The question here is at which share of Se replaced by Te the lattice parameter c of CdSe (wurtzite) reaches 7.268 Å, within 0.030 Å. We answer it with PET-OMAD-S calculations in UPET 0.3.1. The set of settings that can be run is fixed to 0, 25, 50, 75 and 100 %.

We start at 100 % and get 7.532 Å. With the first run at the end of the range already too high, every remaining candidate lies on one side. The workflow picks 50 % and obtains 7.278 Å. That is close enough to 7.268 Å, and the search ends after two runs.